This search goes through 10 crystals of space group Im-3 to find a volume per atom of 15.828 Å³, within 0.300 Å³. We calculate the volume per atom with MACE-MPA-0 in MACE for one crystal at a time. For every candidate, we already know the mean atomic mass, listed here:

```
candidate    mean atomic mass (u)
Hf4Cu3SnO12                  60.8
Zr4Zn3SnO12                  43.6
LaOs4P12                     74.8
CaCu3Os4O12                  59.2
CoAs3                        70.9
Hf4Zn3SnO12                  61.0
Hf4Cd3SnO12                  68.1
MnAl12                       29.1
RhSb3                       117.0
Ti4Zn3SnO12                  34.9
```

Among crystals of space group Im-3, a higher mean atomic mass mostly goes with a larger volume per atom, as earlier results show. The search uses this to choose its candidates.

We begin with Hf4Zn3SnO12 and obtain 12.170 Å³.

A higher mean atomic mass should raise the value, so we try LaOs4P12 (74.8 u) and find 15.726 Å³.

This crystal is therefore the one the search looks for.